# Finding the shear strain between [0001] and [1-100] that gives SiGe3 (P6_3mc) a chosen band gap

The aim is to find the shear strain between [0001] and [1-100] at which the band gap of SiGe3 (P6_3mc) reaches 1.246 eV, within 0.010 eV. Calculations with PBE0 in PySCF answer this. The geometries used here come from an earlier relaxation with PBEsol. Each calculation must use one of the settings 0, +1.5, +3 and +4.5 %. Settings outside this list are not available.

The initial setting is +3 %. It gives 1.377 eV. Since the value is too high and one run gives no direction, the next run is at +1.5 %. It yields 1.480 eV.

A straight line through the last two runs reaches the target at about +4.9 %. The nearest available setting is +4.5 %, which gives 1.248 eV. The result meets the target of 1.246 eV within the tolerance. No further run is needed, and the search ends after three runs.